The aim was to find the thickness of a film with (110) faces that brings the band gap of InP (zinc blende) to 0.978 eV, within 0.040 eV. The calculations used PBEsol in GPAW. The calculations are limited to 4.2, 8.3, 12.5 and 16.6 Å.

At 8.3 Å, the first calculation gave 1.268 eV. The result exceeded the target. A second run at 12.5 Å was needed to see which way to move, and it gave 1.072 eV.

The last run approached the target but did not reach it. The next run, further along at 16.6 Å, yielded 0.963 eV. This meets the tolerance. In total, the search required three runs.